**Finding the biaxial strain in the (100) plane that gives ZrHfPb2O6 (P4mm) the wanted volume per atom**

The question for ZrHfPb2O6 (P4mm) is at which biaxial strain in the (100) plane its volume per atom reaches 15.108 Å³, within 0.030 Å³. I am answering it with PET-OMat-S calculations in UPET. For this question I am limited to the settings -1, 0, +1 and +2 %, and I cannot place runs between them.

I started at 0 %, which gives 14.722 Å³. The value so far was too low. Since stretching a crystal usually gives it more volume, I moved to +1 %, on the side this points to, and obtained 14.922 Å³. From a straight line through the two most recent points, the target should be near +1.9 %. Running at +2 %, the closest available setting, gives 15.121 Å³. That is close enough to the target of 15.108 Å³, and the search ends here.